The aim is to find, among 12 crystals of space group P4/mmm, a crystal whose maximum zone-centre phonon frequency without LO shift is 184.29 cm⁻¹ within 10.00 cm⁻¹. We calculate one candidate after another, using PET-OMat-S in UPET. The following table summarises what earlier calculations tell us about the mean nearest-neighbour distance of each candidate.

<table>
<tr><th>candidate</th><th>mean nearest-neighbour distance (Å)</th></tr>
<tr><td>MnCoPt6</td><td>2.75</td></tr>
<tr><td>LiPdPt6</td><td>2.74</td></tr>
<tr><td>Co5NiRu2</td><td>2.50</td></tr>
<tr><td>Al2PtIr</td><td>2.64</td></tr>
<tr><td>TiAg2Au</td><td>2.85</td></tr>
<tr><td>ZnAl3Pd12</td><td>2.75</td></tr>
<tr><td>CdCuO2</td><td>2.27</td></tr>
<tr><td>Mn3FeNi4</td><td>2.51</td></tr>
<tr><td>NbAlPb2O6</td><td>2.11</td></tr>
<tr><td>Cd3SnTe2S2</td><td>2.88</td></tr>
<tr><td>TaRhW2</td><td>2.72</td></tr>
<tr><td>TiAl2Mo</td><td>2.75</td></tr>
</table>

Among crystals of space group P4/mmm, a larger mean nearest-neighbour distance has mostly gone together with a lower maximum zone-centre phonon frequency without LO shift in earlier results. This helps us decide which candidate to try. We start with LiPdPt6, which gives 372.64 cm⁻¹. That is too high, so next comes a crystal with a larger mean nearest-neighbour distance: Cd3SnTe2S2, whose mean nearest-neighbour distance is 2.88 Å. It gives 178.57 cm⁻¹. This is the crystal we were looking for, and the search ends here.